### Which of the crystals of space group P6_3/mmc has the wanted volume per atom

Among 10 crystals of space group P6_3/mmc, I looked for one with a volume per atom of 16.85 Å³, give or take 0.60 Å³. Each candidate was calculated separately with PBEsol in VASP. These are the candidates, along with their mean atomic mass, which is already known:

| candidate | mean atomic mass (u) |
|---|---|
| AlInO2 | 43 |
| LaRu3SiGe | 90 |
| CoPdGe | 79 |
| LiBC | 10 |
| SnTe | 123 |
| GaCo3 | 62 |
| AlAu2 | 140 |
| SiSn | 73 |
| PbTiO3 | 61 |
| LaCuSi | 77 |

Among crystals of space group P6_3/mmc, the earlier data show mean atomic mass and volume per atom mostly rising together: a higher mean atomic mass usually means a larger volume per atom. The choice of candidates follows that.

LiBC comes first, at 7.53 Å³. Too low means going to a higher mean atomic mass. For AlInO2 (mean atomic mass 43 u) the result is 11.74 Å³. A straight line through the last two results puts the target at a mean atomic mass of about 83 u. Of the candidates left, CoPdGe is closest (79 u), and it gives 13.16 Å³. Too low. Moving to a higher mean atomic mass, the next candidate is LaRu3SiGe (90 u), which gives 16.75 Å³. It's within the tolerance, so this is the one. Total: four runs.